## Finding a crystal with a given density among crystals of space group P3m1 that contain oxygen

Of 14 crystals of space group P3m1 that contain oxygen, one was sought with a density of 5.370 g/cm³, within 0.200 g/cm³. The density was calculated candidate by candidate, using SevenNet-l3i5 in SevenNet 0.13.0.

Before the runs, the mean atomic mass of all candidates was available, as follows.

```
candidate  mean atomic mass (u)
Hf3SnO8                      65
Ga2CO                        42
LaY2TiO6                     46
La3AlO6                      54
Si3SnO8                      28
Mg4SiSnO8                    27
MgCd2O3                      50
GaAuSO                       79
GaAgSO                       56
La2LuScO6                    59
Mg4TiSiO8                    22
ZnSnO2                       54
GaCuSO                       45
TiSi3O8                      22
```

Previous results for crystals of space group P3m1 that contain oxygen had shown that the density was mostly higher where the mean atomic mass was higher. This was used to pick candidates. Run 1 was on GaAgSO. The density came to 5.582 g/cm³. To bring the value down toward the target, a lower mean atomic mass was tried: ZnSnO2, at 54 u, which gave 5.580 g/cm³. The last result was above the target. Next was MgCd2O3, chosen for its lower mean atomic mass of 50 u, and it gave 5.313 g/cm³. The value fell within the tolerance, so the search ended with this crystal.